We look among 16 single layers for one with an ionisation energy of 5.9 eV, within 0.1 eV. The ionisation energy is calculated for one candidate at a time, with PBE in Quantum ESPRESSO 7.5.

Earlier calculations provide the following values of band gap.

<table>
<tr><th>candidate</th><th>band gap (eV)</th></tr>
<tr><td>MgCdI4</td><td>2.29</td></tr>
<tr><td>BiSb3Se6</td><td>0.59</td></tr>
<tr><td>SnPbBr4</td><td>2.23</td></tr>
<tr><td>CoF2</td><td>0.37</td></tr>
<tr><td>InSbTe2Se</td><td>0.57</td></tr>
<tr><td>HfTiS4</td><td>0.49</td></tr>
<tr><td>LaBiSeSO</td><td>0.92</td></tr>
<tr><td>SnPbF8</td><td>2.44</td></tr>
<tr><td>TiSn2S6</td><td>0.59</td></tr>
<tr><td>MgCd3I8</td><td>2.40</td></tr>
<tr><td>Bi3SbTe3Se3</td><td>0.51</td></tr>
<tr><td>Hg2MoO4</td><td>2.33</td></tr>
<tr><td>NiI2</td><td>0.34</td></tr>
<tr><td>Cu2ReBr6</td><td>0.51</td></tr>
<tr><td>Pt3Se2S4</td><td>1.60</td></tr>
<tr><td>CrSiS3</td><td>1.00</td></tr>
</table>

Among single layers, those with a larger band gap mostly have a higher ionisation energy, according to earlier results. The search uses this trend.

First, SnPbF8: the ionisation energy is 10.4 eV. Too high, so a crystal with a smaller band gap is tried: NiI2, at 0.34 eV, which gives 5.2 eV. Below the target, the search moves to a larger band gap and takes LaBiSeSO (0.92 eV). This gives 5.2 eV. Since this is too low, a crystal with a larger band gap is taken next: Pt3Se2S4, with a band gap of 1.60 eV, which gives 6.1 eV. This is too high, so a crystal with a smaller band gap is next: CrSiS3, with 1.00 eV. It gives 5.9 eV. This crystal matches the target of 5.9 eV. No further candidates are needed.